Target: a mean nearest-neighbour distance of 2.4048 Å for MgZnSeS (Pmm2), within 0.0010 Å. Setting: biaxial strain in the (010) plane. Method: PBEsol in Quantum ESPRESSO. For this, the options are 0, +0.8, +1.6 and +2.4 %, with nothing outside that list.

The search opens with a run at +2.4 %. The result is 2.4218 Å. +1.6 % comes next, because the value is too high and stretching a crystal usually moves its atoms apart. This run gives 2.4131 Å. Using a straight line through the two latest runs, the estimate is about +0.84 %. The nearest setting available is +0.8 %. Result: 2.4050 Å. That falls within tolerance, which finishes the search in three runs.